W5Mo3 (P2): adjusting pressure to reach a given lattice parameter a

We looked for the pressure that brings the lattice parameter a of W5Mo3 (P2) to 2.690 Å (tolerance 0.002 Å), calculating with AM05 in SIESTA 5.4.2. Only 0, 4, 8, 12 and 16 GPa can be used as settings for the runs.

The first run, at 0 GPa, gives 2.722 Å. So far the result is too high, and pressure usually shortens the lattice parameters. That points to 8 GPa, which gives 2.701 Å. From the last two runs, a linear estimate gives roughly 12.2 GPa. The run at 12 GPa, the closest available, yields 2.691 Å. This is close enough to 2.690 Å, and the search ends after three runs.